# Adjustment of biaxial strain in the (010) plane to reach the required density of AlFe3Mo3Ge (Pm)

The task was to find the biaxial strain in the (010) plane at which the density of AlFe3Mo3Ge (Pm) reached 8.13 g/cm³, within 0.01 g/cm³. This was determined with PET-OMat-S calculations in UPET 0.3.1. Only the settings 0, +0.8, +1.6 and +2.4 % were available for runs.

At 0 %, the initial run yielded 8.29 g/cm³. It was known that stretching a crystal usually lowers its density. As the current value was too high, the search moved to +1.6 %, which gave 8.13 g/cm³. The tolerance was met, and the search ended here.